Among 10 crystals that contain strontium, a crystal with a longitudinal speed of sound of 3.33 km/s, within 0.10 km/s, was sought by calculating the longitudinal speed of sound of one candidate after another with SevenNet-0+D3(BJ) in SevenNet 0.13.0.

The mean atomic mass of each candidate is already known and is listed in the following table.

```
candidate,structure,mean atomic mass (u)
Sr2CaGa3Ge3H3,R3,53.78
SrHfTaNbO8,Cm,55.66
Sr2HfSnO6,C2/m,56.84
SrLi3AlTe4,P-43m,71.76
Sr3Ca2O5,C2/m,42.30
SrZnNF,P4/nmm,46.50
BaSrZr2O6,Fm-3m,50.34
Sr2I2O,Cmmm,89.01
Sr2ZnBiP,P2_1/m,96.11
BaSrHfTiO6,Pmmm,54.73
```

Earlier results for crystals that contain strontium show that those with a higher mean atomic mass mostly have a lower longitudinal speed of sound, and this trend guided the choice. The first candidate is Sr2HfSnO6, whose longitudinal speed of sound comes out as 5.97 km/s. This is too high, so a crystal with a higher mean atomic mass is taken next: Sr2I2O, with a mean atomic mass of 89.01 u. It gives 3.30 km/s. Its result meets the target of 3.33 km/s within the tolerance, which identifies it as the crystal sought.